**Picking one of the crystals that contain tantalum by its density of states near the Fermi level**

The goal is a density of states near the Fermi level of 0.30 states/eV per atom, within 0.02 states/eV per atom. The candidates are 11 crystals that contain tantalum. We calculate them one after the other with LDA, using GPAW. Structure relaxation was a separate step. It used another method, r2SCAN.

We already know the mean atomic mass of all candidates. The table gives it.

| candidate | structure | mean atomic mass (u) |
|---|---|---|
| TaRu3 | Cu3Au type | 121.0 |
| TiTa3Si2 | Fmm2 | 107.8 |
| TiTa3C4 | Pm-3m | 79.8 |
| Ta2W3N5 | Cm | 98.3 |
| TaW4Mo3 | Cmmm | 150.5 |
| TaVN2 | Amm2 | 65.0 |
| Ta3VC4 | Pm-3m | 80.2 |
| Ta3Ru | P4/mmm | 161.0 |
| TaAl2W3Mo2 | C2 | 122.3 |
| TaW3C2N2 | Cm | 98.1 |
| Ta2Nb2VN5 | P-6m2 | 66.9 |

This rule holds for crystals that contain tantalum in earlier results: if the mean atomic mass is higher, the density of states near the Fermi level is mostly higher too. It guides the search. For Ta2W3N5, the first candidate, the density of states near the Fermi level is 0.43 states/eV per atom. This is too high. So we pick a crystal with a lower mean atomic mass: Ta3VC4, with 80.2 u. It gives 0.45 states/eV per atom. The result for Ta3VC4 moved away from the target. This goes against the rule of thumb. So the mean atomic mass is not all that counts. We continue the search. Since we are above the target, we look for a lower mean atomic mass. For TaVN2 it is 65.0 u, and the result is 0.12 states/eV per atom. A straight line through the last two results reaches the target at a mean atomic mass of about 73.3 u. The nearest remaining candidate is Ta2Nb2VN5, with 66.9 u. We get 0.12 states/eV per atom. Too low. We move to a higher mean atomic mass and choose TiTa3C4, whose mean atomic mass is 79.8 u. The result is 0.30 states/eV per atom. So this crystal is the one we wanted. We stop.